Ca2Ni2O5 (P4/mmm): finding the biaxial strain in the (110) plane that gives the wanted density

We look for the biaxial strain in the (110) plane at which the density of Ca2Ni2O5 (P4/mmm) reaches 4.590 g/cm³, within 0.010 g/cm³, and answer this with PET-OMAD-S calculations in UPET 0.3.1. At present the workflow accepts just the settings 0, +1.2, +2.4 and +3.6 %.

We start at 0 % and get 4.671 g/cm³. The last run leaves the value too high. It is known that stretching a crystal usually lowers its density. Accordingly, the next run takes +2.4 %, giving 4.525 g/cm³.

A linear estimate from the last two runs puts the target near +1.3 %. We run the nearest available setting, +1.2 %, and get 4.597 g/cm³. This lies within the tolerance, and the search closes after three runs.